The aim is to find the strain along [001] under uniaxial stress that gives La2LuAlO6 (C2/m) an effective electron mass of 1.02 mₑ, to within 0.01 mₑ. Runs with TPSS in VASP 6.6.1 settle the question. The structures used here come from an earlier relaxation with r2SCAN. Runs are available only at the following settings: -1.6, -0.8, 0, +0.8 and +1.6 %.

The first run, at 0 %, gives 0.99 mₑ.

That is too low. One run does not show which way to go, so a second run follows at -1.6 %. It gives 0.93 mₑ.

A straight line through the last two runs reaches the target at about +0.80 %. The nearest available setting is +0.8 %, which gives 1.02 mₑ.

This is close enough to 1.02 mₑ, so no further runs are needed.